We want a mean nearest-neighbour distance of 1.9663 Å for Si4GeC3 (P-43m), within 0.0020 Å. The setting to change is the biaxial strain in the (110) plane. All runs are PBE calculations in GPAW 26.7.0. Only a fixed set of settings can be used. These are -3, -2, -1 and 0 %.

The first setting is 0 %. It gives 2.0089 Å. So far the result is too high. Because stretching a crystal usually moves its atoms apart, the next setting is −1 %. It gives 1.9942 Å. A linear estimate puts the target at about −2.9 %. We choose the nearest setting, −3 %. The run gives 1.9659 Å. The result lies within the tolerance of the target value. We stop.

The runs are summed up in the table that follows. They appear in the order in which they were made.

```
strain (%)  mean nearest-neighbour distance (Å)
0                                        2.0089
−1                                       1.9942
−3                                       1.9659
```